We ask at which share of Se replaced by Te the lattice parameter a of GaInSe2 (single layer) reaches 4.2066 Å within 0.0100 Å, and answer this with PET-MAD-S 1.6 calculations in UPET 0.3.1. We compute this quantity only at 0, 25, 50, 75 and 100 %.

At 25 %, the calculation yields 3.9853 Å. This lies below the target, and one point cannot show how the value changes, so a second run follows at 75 %. It gives 4.1334 Å. A straight line through the last two runs reaches the target at about 100 %. The nearest available setting, 100 %, gives 4.2004 Å. The result meets the tolerance, and no further runs are needed.